The longitudinal speed of sound of crystals of two elements and the search for a match

The task is to find which of 8 crystals of two elements has a longitudinal speed of sound of 6.509 km/s, give or take 0.090 km/s. Each candidate is calculated in turn with PBEsol, using VASP 6.6.1.

The mean atomic mass needs no new calculation, since it is known for every candidate. Here it is.

```
candidate           mean atomic mass (u)
SnTe (rock salt)                  123.16
NbPt3 (P6_3/mmc)                  169.54
NbAs (NiAs type)                   83.91
LiAl3 (Cu3Au type)                 21.97
SrSi2 (I4_1/amd)                   47.93
NiSi (Pmmn)                        43.39
ZnSe (R3m)                         72.18
ScPt3 (Cu3Au type)                157.55
```

Previous results for crystals of two elements point to a pattern. Those with a higher mean atomic mass tend to have a lower longitudinal speed of sound, and this pattern steers the search. The first candidate is SrSi2, whose longitudinal speed of sound comes out at 5.629 km/s. Too low, so we move to a lower mean atomic mass. The choice is LiAl3, whose mean atomic mass is 21.97 u, and its result is 7.415 km/s. Following a straight line through the latest pair of results gives a mean atomic mass of about 35.14 u. At 43.39 u, NiSi is the closest candidate left, and it gives 6.773 km/s. After three runs, the search comes up empty. The results point to a mean atomic mass somewhere between 43.39 u and 47.93 u for the wanted crystal, but no remaining candidate has one there. The nearest was NiSi, at 6.773 km/s.